We seek the biaxial strain in the (0001) plane for which the volume per atom of W3MoS8 (R3m) equals 16.613 Å³ within 0.030 Å³. The calculations are done with GFN1-xTB using tblite 0.8.0. Calculations could be carried out at -2.25, -1.5, -0.75 and 0 % and at no other settings.

A first calculation at 0 % returns 17.027 Å³. The result so far is too high. It is known that stretching a crystal usually gives it more volume. The next run therefore uses −0.75 %. It gives 16.822 Å³. By a linear estimate, the target lies at roughly −1.51 %. The run is made at −1.5 %, the nearest available setting. It returns 16.616 Å³. The tolerance is met, and the search stops after three runs.